Target formation energy among crystals of space group I4/mmm

Among 9 crystals of space group I4/mmm, a crystal with a formation energy of -1.98 eV/atom, within 0.07 eV/atom, is sought. Each candidate is calculated in turn with PBEsol using VASP. Earlier calculations give the following values of mean nearest-neighbour distance for the candidates.

```json
[
  {"candidate": "CdGe4S5", "mean nearest-neighbour distance (Å)": 2.651},
  {"candidate": "BaReBiSb", "mean nearest-neighbour distance (Å)": 2.996},
  {"candidate": "MnFePt6", "mean nearest-neighbour distance (Å)": 2.728},
  {"candidate": "LaNi2Ge2", "mean nearest-neighbour distance (Å)": 2.532},
  {"candidate": "Sr5Se4O", "mean nearest-neighbour distance (Å)": 2.858},
  {"candidate": "Cs2InAgCl2F4", "mean nearest-neighbour distance (Å)": 2.431},
  {"candidate": "Sr2TiI2N2", "mean nearest-neighbour distance (Å)": 2.521},
  {"candidate": "K3Re2Br10O", "mean nearest-neighbour distance (Å)": 2.567},
  {"candidate": "MnAlPd2", "mean nearest-neighbour distance (Å)": 2.639}
]
```

The choice of candidates follows a trend seen in earlier results for crystals of space group I4/mmm, where a larger mean nearest-neighbour distance mostly goes with a higher formation energy.

The calculation for K3Re2Br10O, chosen first, gives a formation energy of -1.08 eV/atom.

With the result too high, the search turns to a smaller mean nearest-neighbour distance. Cs2InAgCl2F4, with 2.431 Å, gives -2.03 eV/atom.

The result agrees with the target of -1.98 eV/atom within the tolerance. The search ends with this crystal.